Aim: a crystal among 11 crystals of space group I4_1/amd with an effective electron mass of 0.47 mₑ, within 0.01 mₑ. Method: PBEsol in Quantum ESPRESSO 7.5, one candidate at a time.

Before starting, I collect the known band gap of each candidate from earlier calculations in a table.

```
candidate  band gap (eV)
SrCu2O2              1.7
KScO2                2.6
MgZnO2               1.9
YAsO4                3.7
BaLi4N2              0.7
BaLi2O2              2.8
LiYO2                4.3
YTaO4                4.4
ZrO2                 3.9
LiAlO2               6.0
BaAu2O2              1.5
```

Guide for the search: among crystals of space group I4_1/amd, earlier results show that a larger band gap mostly comes with a larger effective electron mass.

My first calculation is for BaAu2O2. It gives 0.32 mₑ. The value is below the target. I move to BaLi2O2, whose band gap is larger (2.8 eV), and obtain 0.42 mₑ. The linear estimate points to a band gap of about 3.4 eV. I take YAsO4, whose band gap of 3.7 eV is nearest among the remaining ones, and get 0.47 mₑ. This crystal is the one I was looking for, so the search ends here.